Calculations with CHGNet 0.3.0+D3(BJ) in the chgnet package are used to find the biaxial strain in the (001) plane that gives ZrHfTeSeS2 (Pm) a density of 6.16 g/cm³, with a tolerance of 0.01 g/cm³. Runs are available at -3.6, -2.4, -1.2 and 0 % and at no intermediate or further settings.

The first calculation is done at −1.2 % and gives 6.23 g/cm³. So far the result is too high. From physics, stretching a crystal usually lowers its density. Accordingly, 0 % was run next, and it gave 6.16 g/cm³. Since this is close enough to 6.16 g/cm³, the search is complete.